Screening crystals of space group R3m for a given maximum zone-centre phonon frequency without LO shift

One candidate at a time, PET-OMat-S+D3(BJ) calculations in UPET give the maximum zone-centre phonon frequency without LO shift of 13 crystals of space group R3m, until one reaches 380.1 cm⁻¹ within 20.0 cm⁻¹.

Known from earlier work, the volume per atom of each candidate is shown below.

```
candidate   volume per atom (Å³)
ZnCd3SeS3                  24.46
Cd2AsI                     33.04
MoS2                       17.46
BiAsTe2Se                  28.58
TaVMo2O11                  15.07
InSbTe2S                   28.37
LiInTe2                    31.67
ZnGeN2                     11.65
Al4GaP5                    20.24
Al3In2AsP4                 22.75
Ga3In2P5                   22.30
K4CdAsP                    36.01
Mg2PBr                     26.43
```

Within crystals of space group R3m, earlier results link a larger volume per atom to a lower maximum zone-centre phonon frequency without LO shift in most cases. This points the search to the next candidate.

The calculation for TaVMo2O11, the first candidate, gives 993.4 cm⁻¹. The result is above the target. We turn to K4CdAsP, whose volume per atom is larger at 36.01 Å³, and obtain 328.0 cm⁻¹. The last two results, joined by a straight line, reach the target at a volume per atom of about 34.37 Å³. Next comes Cd2AsI, the closest left at 33.04 Å³, which gives 207.1 cm⁻¹. Against the rule of thumb, Cd2AsI lies further from the target. Other factors than the volume per atom play a part, and we go on. Since the value falls short of the target, InSbTe2S follows, with a smaller volume per atom of 28.37 Å³. It yields 214.0 cm⁻¹. Since the value falls short of the target, Ga3In2P5 follows, with a smaller volume per atom of 22.30 Å³. It yields 381.1 cm⁻¹. This crystal is therefore the one sought, and the search ends after five runs.